Finding the biaxial strain in the (001) plane that gives CoIrSi2 (P2_1) a wanted density

The question here concerns CoIrSi2 (P2_1): what biaxial strain in the (001) plane brings its density to 10.57 g/cm³, give or take 0.01 g/cm³? Calculations with MACE-MPA-0, carried out in MACE, provide the answer. For this question we are restricted to runs at -0.5, 0, +0.5 and +1 %.

A first calculation at 0 % returns 10.53 g/cm³.

The result up to this point is too low. It is known that stretching a crystal usually lowers its density, so the setting has to be shifted accordingly, and with -0.5 % the calculation gives 10.57 g/cm³. The result is close enough to the target value of 10.57 g/cm³ to fall within the tolerance, and the search is complete after two runs.